Using HSE06@PBE in GPAW, we look for the thickness of a film with (110) faces that brings the band gap of CdSe (zinc blende) to 1.91 eV, within 0.02 eV. Structures were not relaxed in these runs but taken from a prior relaxation with PBEsol. Any answer must be taken from the settings that can actually be run, which are 6.5, 8.6, 10.8 and 12.9 Å.

At 10.8 Å, the first value obtained is 2.01 eV. This is above the target. With only one point, the direction is not yet clear, so we try 12.9 Å next, which gives 1.91 eV. This meets the target of 1.91 eV within the tolerance, so no further runs are needed.